Calculations with PBE in SIESTA are used to find at which biaxial strain in the (001) plane the density of states near the Fermi level of CrSi (P2_13) equals 1.06 states/eV per atom, within 0.01 states/eV per atom. The geometries come from an earlier relaxation with PBEsol. Calculations are available only at 0, +1, +2 and +3 %.

At +2 %, the first calculation gives 1.09 states/eV per atom.

As the value exceeds the target and the direction is not yet known, the next run is at 0 %. It gives 1.04 states/eV per atom.

A linear estimate from the two latest runs gives about +0.8 %. Running at +1 %, the closest available setting, yields 1.06 states/eV per atom.

The target is reached within the tolerance, and the search finishes here.